Which of these 14 carbon-doped crystals has a maximum gap near the Fermi level of 0.49 eV, to within 0.09 eV? To find out, we calculate the maximum gap near the Fermi level for one candidate at a time, using PBEsol in GPAW. The following table gives one value per candidate: its change in volume per atom, as found in earlier calculations.

```
candidate,crystal structure,defect,change in volume (%)
Ga3AlAs4,P3m1,"C-doped, cell of 32 atoms",-3.659
Si3Ge3N8,Cc,"C-doped, cell of 28 atoms",1.038
Al2Ga3As5,Cm,"C-doped, cell of 30 atoms",-4.217
Si,C2/m,"C-doped, cell of 32 atoms",-3.965
Si2GeN4,R3m,"C-doped, cell of 28 atoms",1.034
Ge3N4,Fd-3m,"C-doped, cell of 28 atoms",0.974
GaAs,zinc blende,"C-doped, cell of 32 atoms",-3.756
HfO2,P4_2/mnm,"C-doped, cell of 24 atoms",1.592
Al4As3P,Pmm2,"C-doped, −2.4% biaxial strain in the (001) plane, cell of 32 atoms",-2.119
Si5Ge3,R3m,"C-doped, cell of 48 atoms",-2.479
AlN,rock salt,"C-doped, cell of 32 atoms",1.060
Si3N4,I-43d,"C-doped, cell of 28 atoms",1.179
ScInN2,P4/mmm,"C-doped, cell of 32 atoms",0.506
Ge2TeS,Cm,"C-doped, cell of 32 atoms",-1.532
```

Earlier calculations on carbon-doped crystals show a trend that guides our choice: crystals of this kind with a larger change in volume per atom mostly have a larger maximum gap near the Fermi level.

We start with C-doped Si, whose maximum gap near the Fermi level comes out as 0.23 eV. Too low. So the next pick has a larger change in volume per atom. C-doped Ga3AlAs4, with -3.659 %, gives 0.41 eV. The result for C-doped Ga3AlAs4, 0.41 eV, meets the target of 0.49 eV. The search is finished after two runs.